# A target formation energy among crystals that contain titanium

This search goes through 11 crystals that contain titanium one at a time, calculating the formation energy with MACE-MPA-0 in MACE, until one reaches -1.6292 eV/atom within 0.1000 eV/atom. Previous calculations provide the mean nearest-neighbour distance for every candidate, listed below.

```
candidate   structure  mean nearest-neighbour distance (Å)
Sr2TiRuO6       Fm-3m                                 2.14
TiZnCu2S4         I-4                                 2.32
Nd2TiAlO6      P4/mmm                                 2.06
Ti7CoCu8         Pmm2                                 2.55
La2TiCuSe6      Fm-3m                                 2.65
Ti3PdSi4           Pc                                 2.46
Ti4SiGe3           Cm                                 2.57
TiNbMo2N4        Pmmm                                 2.11
HfTi2O5            Cm                                 2.00
ZrHfTiSiO8        I-4                                 1.83
TiAlNi           P3m1                                 2.55
```

Earlier results for crystals that contain titanium suggest that the formation energy is mostly higher where the mean nearest-neighbour distance is larger, and the search uses this as a guide.

1. The first candidate is Ti7CoCu8, with a formation energy of -0.1157 eV/atom.
2. Above the target, hence a smaller mean nearest-neighbour distance: Sr2TiRuO6, with 2.14 Å, gives -2.6169 eV/atom.
3. A linear estimate from the last two points suggests a mean nearest-neighbour distance near 2.30 Å. The closest remaining candidate is TiZnCu2S4, at 2.32 Å, giving -0.7466 eV/atom.

The search ends without a match. Judging by the results so far and the rule that guided the search, the crystal sought should have a mean nearest-neighbour distance between 2.14 Å and 2.32 Å, but none of the untried candidates falls within that range. The closest result was that of TiZnCu2S4, at -0.7466 eV/atom.